Matching a wanted minimum direct gap within crystals that contain lithium

We have 11 crystals that contain lithium and want one whose minimum direct gap is 5.63 eV, give or take 0.20 eV. The minimum direct gap is calculated with HSE06 in VASP 6.6.1, one candidate at a time. All geometries come from an earlier relaxation with PBEsol. Each candidate's mean atomic mass is known in advance, and the list is below.

| candidate | mean atomic mass (u) |
|---|---|
| LiMgAs (half-Heusler) | 35.4 |
| Na2Li3F5 (I4/mmm) | 16.2 |
| Li3Bi (P6_3/mmc) | 57.4 |
| Li2AlGaO4 (Pmn2_1) | 21.8 |
| BaLi2MgAsPO8 (P3) | 29.2 |
| Li7NbO6 (R3) | 17.0 |
| Li2ZrMoO6 (R3) | 29.7 |
| Cs2LiGaCl6 (R-3m) | 55.5 |
| LiCdAs (half-Heusler) | 64.8 |
| LiAg2BrCl2 (P3m1) | 62.2 |
| Li2In2Te3S (C2) | 82.3 |

For crystals that contain lithium, past results suggest that a smaller minimum direct gap usually comes with a higher mean atomic mass. We pick candidates with that in mind.

We began with LiCdAs, whose minimum direct gap comes out at 0.80 eV.

Too low. Going to a lower mean atomic mass, we tried Li2AlGaO4 (21.8 u) and got 5.70 eV.

This crystal meets the target of 5.63 eV, which completes the search.